At what biaxial strain in the (100) plane does the minimum direct gap of NbBr4 (C2/m) reach 1.05 eV, within 0.01 eV? Calculations with r2SCAN+rVV10 in VASP 6.6.1 are used to answer this. All calculations start from structures relaxed with r2SCAN+D3(BJ). The available settings are limited to 0, +1.5, +3 and +4.5 %.

A first calculation at 0 % gives 1.08 eV. Settings on only one side remain after the first run, at an extreme setting, returned a value that is too high. Running +3 % next gives 1.02 eV. A straight line through the last two runs reaches the target at about +1.5 %. The nearest available setting is +1.5 %, which gives 1.05 eV. With this result inside the tolerance, the search is complete after three runs.

The complete sequence of runs described above is given in the following table.

| strain (%) | minimum direct gap (eV) |
|---|---|
| 0 | 1.08 |
| 3 | 1.02 |
| 1.5 | 1.05 |